Locating the strain along [1-100] under uniaxial stress at which Al2O3 (R-3c) attains a given volume per atom

We sought the strain along [1-100] under uniaxial stress at which the volume per atom of Al2O3 (R-3c) reaches 8.63 Å³ to within 0.01 Å³, using r2SCAN calculations in the unnamed plane-wave code. Runs are available at -1.5, 0, +1.5 and +3 % and at no other settings.

At 0 %, the initial run gave a value of 8.50 Å³.

The next setting, +3 %, was selected on physical grounds: the value so far was too low, and stretching a crystal usually gives it more volume. This run gave 8.63 Å³.

The result is within the tolerance, and no further runs were needed. In total the search took two runs.